## Which thickness of a film with (11-20) faces gives AlGaBAs3 (P3m1) the electron affinity we want

What thickness of a film with (11-20) faces puts the electron affinity of AlGaBAs3 (P3m1) at 4.23 eV? Within 0.01 eV is good enough. We try settings one by one with r2SCAN in the unnamed code. We can't pick any setting we like. We can run at 3.8, 5.8, 7.7 and 9.6 Å, and only there.

We start at 3.8 Å. That gives 3.81 eV. Too low at the extreme setting. So we can drop that end and look only the other way. 7.7 Å is next. The result is 4.26 eV. The target is caught between 3.8 Å and 7.7 Å. We go to 5.8 Å, between the two, and get 4.23 eV. That is close enough to 4.23 eV. The search is done after three runs.

Let's put all the runs in one table, first to last.

\begin{tabular}{lr}
\hline
thickness (Å) & electron affinity (eV) \\
\hline
3.8 & 3.81 \\
7.7 & 4.26 \\
5.8 & 4.23 \\
\hline
\end{tabular}